We look among 13 crystals that contain lead for one with a minimum direct gap of 1.6 eV, within 0.1 eV. The minimum direct gap is calculated with PBEsol in VASP, one candidate after another.

We begin from the formation energy of the candidates, taken from earlier calculations and given in the table that follows.

```json
[
  {"candidate": "SrMgHfPbO6", "structure": "Pmm2", "formation energy (eV/atom)": -2.359},
  {"candidate": "Pb3Se2S", "structure": "I4/mmm", "formation energy (eV/atom)": -0.536},
  {"candidate": "SrZr2PbO6", "structure": "P4/mmm", "formation energy (eV/atom)": -2.944},
  {"candidate": "SrSn2PbO6", "structure": "Amm2", "formation energy (eV/atom)": -1.955},
  {"candidate": "Li2HfPbSe4", "structure": "Pmm2", "formation energy (eV/atom)": -1.031},
  {"candidate": "CsPbF3", "structure": "R3c", "formation energy (eV/atom)": -2.516},
  {"candidate": "SrNb2Pb3O9", "structure": "P-3m1", "formation energy (eV/atom)": -2.178},
  {"candidate": "SnPbF4", "structure": "R-3m", "formation energy (eV/atom)": -2.281},
  {"candidate": "MgSnPbS3", "structure": "I4mm", "formation energy (eV/atom)": -0.771},
  {"candidate": "Ca2SnPbO6", "structure": "I4/m", "formation energy (eV/atom)": -2.014},
  {"candidate": "Mg2Pb2Te3Se", "structure": "Fmm2", "formation energy (eV/atom)": -0.498},
  {"candidate": "PtPb4O6", "structure": "R-3c", "formation energy (eV/atom)": -0.929},
  {"candidate": "NbPb2BiO6", "structure": "Pmm2", "formation energy (eV/atom)": -1.707}
]
```

For crystals that contain lead, earlier results indicate that the minimum direct gap is mostly smaller where the formation energy is higher. The choice of candidates follows this trend.

Starting with SrNb2Pb3O9, we obtain a minimum direct gap of 2.6 eV. This is too high, so the next candidate should have a higher formation energy. We take NbPb2BiO6, with a formation energy of -1.707 eV/atom, and obtain 1.6 eV. With this value inside the tolerance, the search is complete after two runs, and this crystal is the one sought.